**Locating the biaxial strain in the (0001) plane at which Al7As5P2 (R3m) attains a given band gap**

We seek the biaxial strain in the (0001) plane at which the band gap of Al7As5P2 (R3m) equals 1.442 eV to within 0.006 eV. The calculations use LDA as implemented in CP2K. The calculations start from structures that had been relaxed with PBE. Runs are limited to -1, -0.5, 0, +0.5 and +1 %, and no intermediate settings are available.

At +1 %, the starting point, the result is 1.488 eV.

At the extreme setting used first, the value was too high. Settings on one side are therefore the only ones left, and 0 % was tried next. It gave 1.444 eV.

This lies within the tolerance, and the search is complete after two runs in total.